Ba2HfTiO6 (P4mm): the pressure required for a given mean nearest-neighbour distance

The question was at which pressure the mean nearest-neighbour distance of Ba2HfTiO6 (P4mm) reaches 2.123 Å, within 0.002 Å. It was answered by calculations with PBEsol in GPAW. The answer has to be looked for among 0, 5, 10 and 20 GPa, since runs are possible at these settings only.

A first run was made at 0 GPa and gave 2.138 Å. It is known that pressure usually brings the atoms closer together. With the current value too high, the search was therefore moved to 5 GPa, where 2.124 Å was found. This agrees with the target of 2.123 Å within the tolerance. In total, two runs were made.